### A target minimum direct gap among crystals of four elements

We have 11 crystals of four elements and want the one whose minimum direct gap is 3.74 eV, give or take 0.10 eV. Using TASK in VASP, we compute the minimum direct gap candidate by candidate. For the structures, we relied on a prior relaxation with HSE06.

The table below gives the mean atomic mass of each candidate, which is known beforehand.

```
candidate    structure  mean atomic mass (u)
CsRbPb2Br6      P4/mmm                111.22
MgAlNO          Pmc2_1                 20.32
In2Ag2TeSe3         C2                101.24
Ba3ZnN2O        P4/mmm                 74.48
SrZnAsF         P4/nmm                 61.73
Ba2LaNbO6         C2/m                 60.25
InGaZnO4           R3m                 44.85
ZnCdSi2As4         I-4                 66.71
ZnAlAsSe           R3m                 61.56
ZnAlNO          Pmc2_1                 30.59
MgSnPbSe3         P3m1                 97.85
```

For crystals of four elements, earlier results suggest a simple rule: a higher mean atomic mass mostly means a smaller minimum direct gap. We follow it here.

1. The first candidate is InGaZnO4, and its minimum direct gap comes out as 2.71 eV.
2. Since the result is below the target, we pick MgAlNO, with a lower mean atomic mass of 20.32 u. Result: 5.17 eV.
3. Drawing a straight line through the two latest results, we expect the target near a mean atomic mass of 34.58 u. We take ZnAlNO (30.59 u) and get 3.79 eV.

Close enough to 3.74 eV. This crystal is the one we were after.